### Selecting from lead-doped crystals by substitution energy

This section looks for a crystal among 10 lead-doped crystals whose substitution energy is 0.92 eV, within 0.10 eV. Candidates are calculated one after another with PBEsol in CP2K. For each candidate, the distance to the site's neighbours is already known from earlier calculations:

```
candidate   crystal structure                                                                defect  mean distance to neighbours (Å)
Ba2NaLiH6               Fm-3m                                            Pb-doped, cell of 40 atoms                             2.27
GaInTe2                I4/mcm                                            Pb-doped, cell of 32 atoms                             3.49
InNi3Sn2               P6/mmm                                            Pb-doped, cell of 36 atoms                             2.69
Ba4Bi3                  I-43d                                            Pb-doped, cell of 28 atoms                             3.80
AlNi2AuSb2                R3m                                            Pb-doped, cell of 24 atoms                             2.63
AlBSb2                    R3m                                            Pb-doped, cell of 28 atoms                             2.85
InMo3Te3               P6_3/m                                            Pb-doped, cell of 28 atoms                             3.50
CaSb2                    Cmcm                                            Pb-doped, cell of 24 atoms                             3.23
SnSe                rock salt                                            Pb-doped, cell of 32 atoms                             3.05
SrF2                   I4/mmm  Pb-doped, −2.25% biaxial strain in the (001) plane, cell of 24 atoms                             2.53
```

Guided by earlier results for lead-doped crystals, the search assumes that a larger distance to the site's neighbours mostly means a lower substitution energy.

A first calculation for Pb-doped CaSb2 yields a substitution energy of 0.33 eV. The result falls short of the target. Moving to a smaller distance to the site's neighbours, the next candidate is Pb-doped SnSe (3.05 Å), which gives −0.11 eV. This does not fit the rule of thumb: the result for Pb-doped SnSe is further from the target, showing that distance to the site's neighbours alone does not settle it. The search continues. Since the value is below the target, a candidate with a smaller distance to the site's neighbours is chosen: Pb-doped InNi3Sn2, at 2.69 Å. Its result is 0.89 eV. This crystal is the one that was looked for, found after three runs.